The question is at which pressure the lattice parameter c of FeNi (P4/mmm) reaches 3.501 Å, within 0.004 Å. Calculations with PET-OMat-S in UPET answer it. Calculations can be performed at 0, 3, 6 and 9 GPa and at no other setting.

Run 1: 0 GPa. Result: 3.574 Å. Status: the value is too high. Known relation: pressure usually shortens the lattice parameters. Next setting: 6 GPa. Result: 3.511 Å. The result moved toward the target but did not reach it. So the search continues to 9 GPa. It gives 3.499 Å. The condition is fulfilled. No further runs are needed. The exact target of 3.501 Å corresponds to about 8.50 GPa. This follows from interpolation between runs.